**Which of the crystals that contain silver has the bulk modulus we want**

Calculations with PBE+D3 in CP2K 2026.2, made one candidate at a time, are used to find which of 9 crystals that contain silver reaches a bulk modulus of 20.57 GPa, within 1.00 GPa.

The table that follows sets out the volume per atom for each candidate, taken from earlier calculations.

| candidate | volume per atom (Å³) |
|---|---|
| LiIn2AgTe4 (I-4) | 33.130 |
| LiIn2AgSe4 (I-4) | 26.874 |
| LiAgS (half-Heusler) | 17.174 |
| Na2CuAgI4 (P-42m) | 36.610 |
| Ba2Ag2AsP (P-6m2) | 27.097 |
| GaAgSe2 (I-42d) | 24.928 |
| La2Cu2Ag (P4/mbm) | 23.237 |
| Cs2InAgBr6 (Fm-3m) | 34.712 |
| GaAgTe2 (I-42d) | 30.744 |

Previous results for crystals that contain silver suggest a useful rule: where the volume per atom is larger, the bulk modulus is mostly lower. The search makes use of this.

We start with Ba2Ag2AsP, which gives 46.85 GPa.

That is too high, so the next candidate should have a larger volume per atom: Na2CuAgI4, with 36.610 Å³. It gives 20.39 GPa.

This is the crystal being sought, so the search ends here.